This search looks for the strain along [110] under uniaxial stress that brings the uniaxial stress of NaBr (rock salt) to 0.4 GPa within 0.1 GPa, using VASP 6.6.1 with r2SCAN. Calculations are possible at -2, -1, +1 and +2 %, and at no other settings.

Our first setting is -2 %, which gives -0.7 GPa.

The current result is too low. It is known that more stretching needs more tensile stress, so the search continues with -1 %. This gives -0.3 GPa.

Going by a straight line through the two latest results, the target should be at roughly +0.8 %. So we take +1 %, the nearest available, and obtain 0.3 GPa.

The result of 0.3 GPa at +1 % is within tolerance, and the search ends here after three runs.